# Target volume per atom for AgAuPt2 (P2/m): a scan over biaxial strain in the (001) plane

At which biaxial strain in the (001) plane does AgAuPt2 (P2/m) have a volume per atom of 16.64 Å³, to within 0.03 Å³? We address this with PBE calculations in CP2K. Runs were possible only at the settings -1.5, -0.75, 0, +0.75 and +1.5 %.

The starting point is +1.5 %. It gives 16.79 Å³.

The value obtained so far is too high. Since stretching a crystal usually gives it more volume, the search moves to 0 %. This run gives 16.53 Å³.

Fitting a straight line to the last two runs points to about +0.63 %. We take +0.75 % as the nearest option. The result is 16.66 Å³.

This value meets the target of 16.64 Å³ within the tolerance. The search is complete.

The table below lists all runs described above, in the order in which they were made.

<table>
<tr><th>strain (%)</th><th>volume per atom (Å³)</th></tr>
<tr><td>1.5</td><td>16.79</td></tr>
<tr><td>0</td><td>16.53</td></tr>
<tr><td>0.75</td><td>16.66</td></tr>
</table>